Finding the strain along [11-20] under uniaxial stress that gives Sc2AlGaO6 (P-6m2) the transverse strain we want

Here we're looking for the strain along [11-20] under uniaxial stress that gives Sc2AlGaO6 (P-6m2) a transverse strain of -0.66 %, within 0.08 %. The calculations are done with PBEsol in Quantum ESPRESSO 7.5. Keep in mind that the choices are -2.4, -1.2, +1.2 and +2.4 %. We can't do a run at any other setting.

The first run, at +1.2 %, gives -0.40 %. We know that a crystal that is stretched in one direction usually shrinks across it. With the current value too high, the sensible next step is +2.4 %, and that gives -0.80 %. So the search ends without a match. The settings +1.2 % and +2.4 % sit next to each other and bracket -0.66 %, yet both miss the tolerance. The best we have is +2.4 % with -0.80 %, and interpolating linearly puts the target at roughly +2.0 %.